# Locating the thickness of a film with (11-20) faces at which KBrO3 (R3m) attains a given electron affinity

The aim of this series is to determine at which thickness of a film with (11-20) faces the electron affinity of KBrO3 (R3m) reaches 2.62 eV, within 0.02 eV. Calculations with PBEsol in VASP are used to answer this. Runs are possible at 5.9, 8.9, 11.8 and 14.8 Å and at no other settings.

The initial run was made at 5.9 Å and produced 2.16 eV. The starting setting was the most extreme one available. Its value fell short of the target. Settings on the far side do not exist, so the search moved the other way. With 11.8 Å, the value is 2.54 eV.

As the last step did not go far enough, though in the right direction, the next setting was 14.8 Å. It produced 2.61 eV. The search is therefore complete, having required three runs in total.